**Which of the crystals of space group Cmmm has the required Fermi velocity**

In this exercise, the Fermi velocity of 11 crystals of space group Cmmm is calculated candidate by candidate with PBE in CP2K, until one is found at 3.3 ×10⁵ m/s within 0.2 ×10⁵ m/s. The geometries were not optimized anew: they had been relaxed beforehand with PBEsol.

The table below gives the mean atomic mass of every candidate, which is known beforehand.

| candidate | mean atomic mass (u) |
|---|---|
| TiW3 | 150 |
| NbW3 | 161 |
| AgRh | 105 |
| FeCo3 | 58 |
| VW | 117 |
| TaW | 182 |
| Fe2NiPt | 91 |
| NbFe | 74 |
| AgW3 | 165 |
| NbW | 138 |
| NbCr | 72 |

Since earlier results for crystals of space group Cmmm show that a higher mean atomic mass mostly accompanies a higher Fermi velocity, we let the mean atomic mass guide the choice.

We begin with TiW3, for which the calculation gives 4.7 ×10⁵ m/s.

The result exceeds the target. We therefore turn to AgRh, whose mean atomic mass is lower at 105 u, and obtain 3.5 ×10⁵ m/s.

This crystal is therefore the one sought, and the search ends here.